Search among crystals of three elements for a target effective hole mass

The task is to find which of 14 crystals of three elements has an effective hole mass of 0.555 mₑ, within 0.070 mₑ. The effective hole mass is calculated for one candidate at a time with optB88-vdW in SIESTA 5.4.2. Geometry relaxation had been carried out with PBE and was not repeated here. Values of band gap for each candidate, from earlier calculations, are listed below.

```
candidate,structure,band gap (eV)
LuScO3,P-3m1,3.538
GaInP2,P3m1,0.576
Sc4InN5,C2/m,0.779
ScIn5N6,Pmm2,0.310
Ti3Bi4O12,C2/m,1.740
CuAgBr2,P3m1,0.666
Sc4In3N7,C2/m,1.413
LiInS2,R3m,0.614
Ta3Al3N8,R-3m,1.339
LuYO3,P-3m1,4.077
PbTiO3,cubic perovskite,1.694
Al3InO6,R3,3.534
Si2TeS3,C2,2.196
LiGaS2,I-42d,2.822
```

Earlier results for crystals of three elements show that those with a larger band gap mostly have a larger effective hole mass. This guides the choice of candidates. The first candidate is LuYO3. Its effective hole mass comes out as 1.112 mₑ. Too high. Moving to a smaller band gap, the next run is LiGaS2 (band gap 2.822 eV), with a result of 0.571 mₑ. The crystal therefore matches the target, and no further candidates are needed.